The mean nearest-neighbour distance of Zn2SeS (P-4m2) was to be brought to 2.4139 Å, within 0.0008 Å, by choice of the biaxial strain in the (110) plane. The runs used PBE in GPAW. Only the settings 0, +0.8, +1.6 and +2.4 % were available for the runs.

The search began at 0 %, which gave 2.3975 Å.

Because stretching a crystal usually moves its atoms apart and the value so far was too low, the setting +0.8 % was tried next. It gave 2.4029 Å.

From the last two runs, a linear estimate pointed to about +2.43 %. At +2.4 %, the nearest setting available, the result was 2.4140 Å.

This was close enough to 2.4139 Å, and the search was closed after three runs.

A record of all runs, in the order in which they were performed, is given below.

\begin{tabular}{lr}
\hline
strain (\%) & mean nearest-neighbour distance (Å) \\
\hline
0 & 2.3975 \\
0.8 & 2.4029 \\
2.4 & 2.4140 \\
\hline
\end{tabular}